# Mean nearest-neighbour distance of Sn5Se4S (R-3m) as a function of biaxial strain in the (0001) plane

This search seeks the biaxial strain in the (0001) plane at which the mean nearest-neighbour distance of Sn5Se4S (R-3m) equals 2.9156 Å within 0.0010 Å, computed with LDA in CP2K 2026.2. Calculations are available only at -1, -0.5, 0, +0.5 and +1 %.

The run at 0 % returns 2.9208 Å. With the value too high, the next step follows from physics: stretching a crystal usually moves its atoms apart. Hence -0.5 %, giving 2.9158 Å. The result lies within tolerance, so the search stops after two runs.